Target Drude plasma energy for TiAl (P4/mmm): search over the pressure

The aim is to find the pressure at which TiAl (P4/mmm) has a Drude plasma energy of 5.054 eV, to within 0.010 eV. Calculations use vdW-DF-cx in VASP 6.6.1. Runs are possible only at 0, 2, 4, 6 and 8 GPa.

We start at 0 GPa. The result is 4.877 eV. The first run used a setting at one end of the range. Its result was too low. Only settings on one side remain, so the next run uses 2 GPa. It gives 4.940 eV. Drawing a straight line through the last two results gives about 5.6 GPa. At 6 GPa, the nearest setting, the result is 5.061 eV. This value is within the tolerance of the target. The search took three runs in total.

The following table gives every run in sequence.

```json
[
  {"pressure (GPa)": 0, "Drude plasma energy (eV)": 4.877},
  {"pressure (GPa)": 2, "Drude plasma energy (eV)": 4.940},
  {"pressure (GPa)": 6, "Drude plasma energy (eV)": 5.061}
]
```